Our goal is to find, among 12 crystals that contain magnesium, a crystal with a density of 1.66 g/cm³, to within 0.10 g/cm³. The density is calculated with PBE in the unnamed plane-wave code, one candidate at a time.

To guide the choice we have the mean atomic mass for all candidates, as listed here.

| candidate | mean atomic mass (u) |
|---|---|
| MgSe5 (P6/mmm) | 70 |
| Mg3Cl (Cu3Au type) | 27 |
| Mg3Be (I4/mmm) | 20 |
| MgGe2 (P4/mmm) | 57 |
| Mg3Te2O (P4mm) | 57 |
| MgGaTl2C6N6 (Fm-3m) | 41 |
| MgNb2O4 (Pmma) | 39 |
| Mg5SiN2 (R-3m) | 22 |
| MgO (zinc blende) | 20 |
| MgH2 (Cmce) | 9 |
| Mg3Cd2Te3 (I4/mmm) | 85 |
| Mg2O5 (P-3m1) | 18 |

Earlier results for crystals that contain magnesium show that those with a higher mean atomic mass mostly have a higher density, and we use this to guide the choice. We start with Mg3Cl, and its density comes out as 1.78 g/cm³. The result exceeds the target. The next choice, Mg5SiN2, has a lower mean atomic mass of 22 u and gives 2.04 g/cm³. Mg5SiN2 doesn't follow the rule of thumb, since its result lies further from the target. So there is more to it than the mean atomic mass. Since the value exceeds the target, the next candidate should have a lower mean atomic mass. This is Mg2O5, at 18 u, which yields 2.87 g/cm³. With Mg2O5 we actually got further from the target, which the rule of thumb didn't predict. Clearly the mean atomic mass doesn't decide everything. Since the value was too high, I went for MgH2, with a lower mean atomic mass of 9 u. It came out at 1.60 g/cm³. This is the one, so we stop the search here.